## Minimum direct gap among crystals that contain silicon

Task: among 10 crystals that contain silicon, find one with a minimum direct gap of 7.386 eV, within 0.200 eV. Each candidate is calculated in turn with PBE0@PBE in GPAW 26.7.0. All structures had been relaxed with r2SCAN first. That is a different method from the one used here.

Known values of the mean atomic mass for all candidates:

```
candidate    structure  mean atomic mass (u)
Si2Ge3Sn          Imm2                 65.46
HfSi3O8           P2/m                 32.56
ZrSi3GeSnN8        R3m                 34.21
SiO2             Fd-3m                 20.03
Tl2SiF6          Fm-3m                 61.20
Al2SiO5           C2/c                 20.26
Si3Ge             Cmcm                 39.22
ZrSi2GeO8           P3                 29.00
Si2SnO6           C222                 30.10
SnSiO4        P2_12_12                 35.13
```

The rule for crystals that contain silicon is simple. A higher mean atomic mass mostly comes with a smaller minimum direct gap. So mean atomic mass guides the search. HfSi3O8 is calculated first. Its minimum direct gap is 4.458 eV. This is too low, so we need a lower mean atomic mass. SiO2 has 20.03 u. Its result is 7.988 eV. A straight line through the last two results puts the target at a mean atomic mass of about 22.17 u. Of those left, Al2SiO5 comes nearest, with 20.26 u. It gives 8.672 eV. This is further from the target, not closer. So the mean atomic mass is not the only factor. We go on with the search after Al2SiO5. Since the result is too high, we choose a crystal with a higher mean atomic mass. This is ZrSi2GeO8, at 29.00 u. Its result is 7.287 eV. So this is the crystal we wanted. It meets 7.386 eV.